This section describes a search for the biaxial strain in the (010) plane at which the calculated density of NbW3Se8 (Pmm2) equals 9.235 g/cm³ within 0.020 g/cm³. All runs used PBE+D3(BJ) as implemented in VASP. Runs are available at -3, -2, -1 and 0 % and at no other settings.

A calculation at 0 % gives a value of 8.785 g/cm³. Because stretching a crystal usually lowers its density, a result that is too low points towards -1 %. The calculation at that setting gives 8.929 g/cm³.

A linear estimate based on the last two points places the target near -3.1 %. We therefore ran at -3 %, the closest setting available, and obtained 9.226 g/cm³. As this falls within the tolerance, the search stops, having taken three runs in total.

For completeness, the calculations are collected in the following table in chronological order.

```
strain (%)	density (g/cm³)
0	8.785
-1	8.929
-3	9.226
```